The question here is at which biaxial strain in the (0001) plane the density of InCuO2 (R-3m) reaches 6.181 g/cm³, within 0.020 g/cm³. We answer it with PET-OMat-S+D3(BJ) calculations in UPET. Runs can only be done at the following settings: -2, -1, 0, +1 and +2 %.

The first result, at 0 %, is 6.279 g/cm³. The value so far is too high. Since stretching a crystal usually lowers its density, the next setting to try is +2 %, and it gives 6.108 g/cm³. Drawing a straight line through the last two results puts the target near +1.1 %. We run the closest setting, +1 %, and get 6.192 g/cm³. This falls inside the tolerance, so the search is finished.